This section determines the strain along [001] under uniaxial stress that brings the density of CsAuCl3 (I4/mmm) to 4.71 g/cm³ within 0.01 g/cm³. The calculations use MACE-MPA-0+D3(BJ) in MACE 0.3.16. The setting must come from the list 0, +0.8, +1.6 and +2.4 %, as these are the only values at which a run is possible.

We start the search at 0 %, which gives 4.78 g/cm³. So far the value is too high. Given that stretching a crystal usually lowers its density, the search turns to +0.8 %, where the calculation yields 4.75 g/cm³. From a linear estimate through the last two points, the target lies at about +1.87 %. At +1.6 %, the closest available setting, the calculation gives 4.71 g/cm³. With this value inside the tolerance, the search stops. It takes three runs in all.